**Locating the pressure that yields a desired band gap for BaSrHf2O6 (Imm2)**

This section locates the pressure at which the calculated band gap of BaSrHf2O6 (Imm2) equals 3.986 eV, within 0.010 eV. All runs use WC in Quantum ESPRESSO. These calculations start from structures relaxed with r2SCAN. No setting other than 0, 5, 10 and 20 GPa can be sampled.

The search begins at 0 GPa, with a result of 3.904 eV. The first run used a setting at one end of the available range and gave a value below the target, so only settings on one side remain. The next run, at 10 GPa, gives 4.052 eV. Linear estimation from the two latest runs gives about 5.5 GPa. The nearest available setting is 5 GPa, which returns 3.983 eV. The result is close enough to the target of 3.986 eV, so no further runs are needed.

Below, the runs appear in the order in which they were made.

| pressure (GPa) | band gap (eV) |
|---|---|
| 0 | 3.904 |
| 10 | 4.052 |
| 5 | 3.983 |